## Target mean nearest-neighbour distance of InAlSb2 (R3m): scan over biaxial strain in the (0001) plane

The question was at which biaxial strain in the (0001) plane the mean nearest-neighbour distance of InAlSb2 (R3m) would come to 2.723 Å, with a tolerance of 0.001 Å. Calculations with SCAN in VASP were used to answer it. Runs could be carried out only at -0.75, 0, +0.75 and +1.5 %.

Starting at 0 %, the calculation returned 2.707 Å. Because stretching a crystal usually moves its atoms apart, a value that was too low pointed towards +1.5 %. The run at +1.5 % gave 2.723 Å. This was within the tolerance, and the search ended there.